The task is to find, among 16 crystals that contain zinc, one whose minimum direct gap is 1.38 eV, within 0.10 eV. Candidates are calculated one after another with PBEsol in the unnamed plane-wave code.

For each candidate, the formation energy from earlier calculations is listed here.

```
candidate,structure,formation energy (eV/atom)
HfZn2SiO6,R3,-2.4080
Mg3Zn2O5,I4/mmm,-2.2058
MgZn3O4,Cm,-1.7687
Zn3CdS4,Pmm2,-0.7731
ZnIn2Te4,I-4,-0.3224
MgZn3SeS3,R3m,-0.9163
Ca5ZnO6,Amm2,-2.6625
Zn3PbTe4,P6_3mc,-0.2675
KLuZnH6,P3m1,-0.1663
Li2ZnGeTe2Se2,P1,-0.6097
Zn4CdSe4S,Imm2,-0.6636
La2ZnSiO6,R-3,-2.9469
ZnBe2CdTe3Se,Cm,-0.4283
Mg2ZnCdO4,C2/m,-1.9206
ZnAlSbTe,R3m,-0.2535
MgZn4Cd3O8,Cm,-1.4272
```

Earlier results for crystals that contain zinc point to a trend. A higher formation energy mostly comes with a smaller minimum direct gap, so we pick candidates accordingly.

1. We start with Ca5ZnO6. Its minimum direct gap comes out as 2.38 eV.
2. The last value is too high. A higher formation energy points to Mg2ZnCdO4, at -1.9206 eV/atom, which gives 1.32 eV.

The value is within the tolerance, so the search ends with this crystal after two runs.